**Finding a wanted ionisation energy among films that contain germanium**

Which of 8 films that contain germanium has an ionisation energy of 5.417 eV, within 0.090 eV? Each candidate is calculated in turn. The calculations use PBEsol in VASP 6.6.1.

Earlier calculations give the band gap of each candidate. The table lists them.

| candidate | crystal structure | film | band gap (eV) |
|---|---|---|---|
| Li2ZnGeO4(010) | C2/m | 7.3 Å | 2.3 |
| ZnGeP2(110) | I-42d | 5.8 Å | 0.1 |
| GePbSeS(100) | Pmn2_1 | 8.0 Å | 0.9 |
| HfGeO4(100) | I-4m2 | 3.8 Å | 3.2 |
| Ge2Sb2Te5(110) | P-1 | 10.1 Å | 0.2 |
| CdGeAs2(110) | I-42d | 4.2 Å | 1.0 |
| Al2Ga2GeO8(001) | C2/m | 22.9 Å | 1.5 |
| Hf3Ge2O10(001) | – | 8 Å, Ge at the surface | 2.5 |

The candidates are films that contain germanium. For such films that contain germanium, earlier results link a larger band gap with a higher ionisation energy in most cases. The choice relies on this link.

The first candidate is Al2Ga2GeO8(001). Its ionisation energy comes out at 6.764 eV. The result is above the target. So a crystal with a smaller band gap comes next: Ge2Sb2Te5(110), at 0.2 eV. It yields 4.697 eV. Linear estimate: the target lies at a band gap of about 0.7 eV. Among those left, GePbSeS(100) is closest, with 0.9 eV. It gives 4.640 eV. Against the rule of thumb, GePbSeS(100) moved the value away from the target. The band gap does not settle everything. The search carries on. To raise the result, we selected CdGeAs2(110), whose band gap of 1.0 eV was larger, and obtained 5.353 eV. This crystal is the one sought. The search ends.